# The pressure at which SrSnO3 (Imma) reaches a target band gap

We determine the pressure at which SrSnO3 (Imma) has a band gap of 9.25 eV. The tolerance is 0.04 eV. Calculations use LC-ωPBE as implemented in VASP. Structural relaxation preceded these calculations and used HSE06. Calculations are available only at 0, 2.5, 5, 7.5 and 10 GPa.

The first run, at 0 GPa, gives 9.04 eV. The opening run, at an extreme setting, returns too low a value. This leaves settings on one side only. With 5 GPa, the result is 9.44 eV. A linear estimate from the last two runs points to about 2.6 GPa. We run the closest available setting, 2.5 GPa. This yields 9.25 eV. At 2.5 GPa, we obtain 9.25 eV. This satisfies the target of 9.25 eV.